We search 12 crystals that contain silver for an effective electron mass of 0.23 mₑ, within 0.04 mₑ, with one PBE calculation in the unnamed plane-wave code per candidate.

The table lists the band gap of each candidate from previous calculations.

| candidate | structure | band gap (eV) |
|---|---|---|
| Li3AgBrCl3 | I4mm | 2.352 |
| LiAgF2 | R-3m | 1.859 |
| Al2CuAgSe4 | I-4 | 0.850 |
| NbAg3Se4 | P-43m | 1.380 |
| NaCuAg2I4 | P-42m | 1.397 |
| CsAgAuCl3 | Ama2 | 2.012 |
| AgNbO3 | Fd-3m | 0.910 |
| BaSrAg4O4 | C2 | 1.585 |
| LuAgSeS | I4_1md | 0.750 |
| LiNbAgSbO6 | R3 | 1.574 |
| AlGaAg2S4 | I-4 | 1.386 |
| Ag2GeS3 | Cc | 0.304 |

Among crystals that contain silver, a larger band gap has mostly gone with a larger effective electron mass in earlier results. The choice is guided by this. The search begins with CsAgAuCl3, with an effective electron mass of 0.99 mₑ. The value exceeds the target, so AgNbO3, with a smaller band gap of 0.910 eV, comes next and gives 0.43 mₑ. From the last two results, a straight line suggests a band gap of about 0.516 eV. Ag2GeS3, with 0.304 eV, is nearest among the rest and gives 0.09 mₑ. A linear estimate from the last two results places the target at a band gap of about 0.554 eV. The closest remaining candidate is LuAgSeS, at 0.750 eV, which gives 0.20 mₑ. This crystal matches the target of 0.23 mₑ within tolerance and is the one sought, found after four runs.